Which of 12 crystals that contain antimony has an effective electron mass of 0.17 mₑ, to within 0.01 mₑ? The effective electron mass is obtained candidate by candidate from PBEsol calculations in GPAW.

Each candidate's minimum direct gap has been determined in earlier calculations. The values are as follows.

```
candidate,structure,minimum direct gap (eV)
CaTaSbO6,F-43m,3.177
SrCdSbF,P4/nmm,0.727
Ca4SbBr2N,I-4m2,1.466
Al3Ga2InSb6,Pm,0.579
Sc2Hg3Sb4,P-43m,0.617
Rb2AgSbBr6,Fm-3m,1.832
Mg3SbP,P3m1,0.743
BiSbSe3,C2,0.613
RbMgSb,P4/nmm,1.149
K4ZnSb2,C222_1,1.022
Al2InSbP2,I-4m2,0.906
NaSrSb,P-62m,0.965
```

Earlier calculations on crystals that contain antimony indicate that minimum direct gap and effective electron mass mostly rise together: a larger minimum direct gap usually accompanies a larger effective electron mass. The candidates are chosen accordingly. Calculated first, Mg3SbP has an effective electron mass of 0.25 mₑ. The value lies above the target. The search therefore moves to Al3Ga2InSb6, with a smaller minimum direct gap of 0.579 eV, and obtains 0.04 mₑ. The last two results, taken on a straight line, point to a minimum direct gap of about 0.681 eV. The closest remaining crystal, SrCdSbF with 0.727 eV, gives 0.20 mₑ. As the result exceeds the target, the next candidate has a smaller minimum direct gap. This is BiSbSe3, at 0.613 eV, which gives 0.17 mₑ. This crystal thus meets the target of 0.17 mₑ within the tolerance and ends the search after four runs.